## Screening crystals of space group I-4m2 by maximum zone-centre phonon frequency without LO shift

Task: among 12 crystals of space group I-4m2, find one with a maximum zone-centre phonon frequency without LO shift of 337 cm⁻¹, within 30 cm⁻¹. Each candidate is calculated separately with PBEsol in VASP. Earlier calculations give the mean nearest-neighbour distance of each candidate, listed in the table below.

```
candidate   mean nearest-neighbour distance (Å)
AlB2Sb2P                                   2.23
Ga3In2Sb5                                  2.71
Cd2HgSeS2                                  2.55
Al2BN3                                     1.76
TiSiSn2O8                                  1.78
WMoB2                                      2.09
Al4GaAs3P2                                 2.41
MgHg2S3                                    2.50
AlGa2Sb2P                                  2.53
GaB2P3                                     2.05
In3Sb2As                                   2.74
Si4Ge5Sn                                   2.43
```

For crystals of space group I-4m2, the mean nearest-neighbour distance and the maximum zone-centre phonon frequency without LO shift mostly move in opposite directions in earlier results, with a larger mean nearest-neighbour distance going with a lower maximum zone-centre phonon frequency without LO shift. The choice below follows this. As a first candidate, TiSiSn2O8 gives 918 cm⁻¹. That is too high, so the next candidate should have a larger mean nearest-neighbour distance: MgHg2S3, with 2.50 Å. It gives 345 cm⁻¹. Since the result lies within the tolerance, the search is over and this crystal is the one sought.